Goal: the pressure at which the mean nearest-neighbour distance of Ni (I4/mmm) reaches 2.366 Å, within 0.001 Å. Calculations with LDA in VASP answer this. The available settings are limited to 0, 2, 4 and 8 GPa.

Starting at 0 GPa gives 2.372 Å. The value so far is too high. Since pressure usually brings the atoms closer together, the next run used 2 GPa, which gave 2.366 Å. That lies within tolerance of the target of 2.366 Å. The search ends after two runs.